Here we have 15 crystals of four elements, and we want the one whose Debye temperature is 540.6 K, give or take 10.0 K. The Debye temperature of each candidate gets calculated with SevenNet-0+D3(BJ) in SevenNet, one after the other. Here is the mean atomic mass of each candidate, which is already known:

| candidate | structure | mean atomic mass (u) |
|---|---|---|
| Zn4SiSnO8 | F-43m | 38 |
| Y2ScAlO6 | C2/m | 35 |
| MgZnGa4O8 | F-43m | 35 |
| Cs2CdTe2O6 | R-3m | 66 |
| Bi4BrCl3O4 | Amm2 | 91 |
| Hf2SiGeO8 | Imm2 | 49 |
| ZnGa2SiAs4 | I-42m | 67 |
| Al4SnPbO8 | Pm | 40 |
| LaScSb2O6 | R3m | 52 |
| AlGaSbN3 | Cc | 43 |
| Y4HfSi3O14 | R-3m | 38 |
| AlGa3B2P6 | Pm | 37 |
| MgIn4CdO8 | F-43m | 52 |
| AlIn6As6P | Cm | 85 |
| LiTa2AuO6 | R3 | 66 |

Earlier results for crystals of four elements show that those with a higher mean atomic mass mostly have a lower Debye temperature, so we use that to choose. The first candidate is Zn4SiSnO8, and it gives 410.4 K. This undershoots. The search turns to Y2ScAlO6, whose mean atomic mass is lower at 35 u. The result is 543.4 K. That matches 540.6 K, so the search ends here after two runs.